Crystals of space group R3c: crystal with a given minimum direct gap

Question: which of the 9 crystals of space group R3c has a minimum direct gap of 7.65 eV, within 0.08 eV? The minimum direct gap is calculated with PBE0 in VASP 6.6.1, one candidate at a time. The geometries used here come from a relaxation with PBEsol. The table gives the known mean atomic mass of each candidate.

```
candidate  mean atomic mass (u)
Ag3AsS3                    70.7
Li3BiSe3                   66.7
Na3AsS3                    34.3
GaInO3                     46.5
Au3AsS3                   108.9
ScAlO3                     24.0
CdTiO3                     41.7
ScInO3                     41.6
Cu3AsS3                    51.7
```

In earlier results for crystals of space group R3c, the minimum direct gap is mostly smaller where the mean atomic mass is higher. This is used to select among the candidates.

Run 1, CdTiO3: 4.86 eV. The result falls short of the target. Next: ScAlO3, whose mean atomic mass is lower (24.0 u). Result: 7.64 eV. This crystal is the one sought, and the search ends.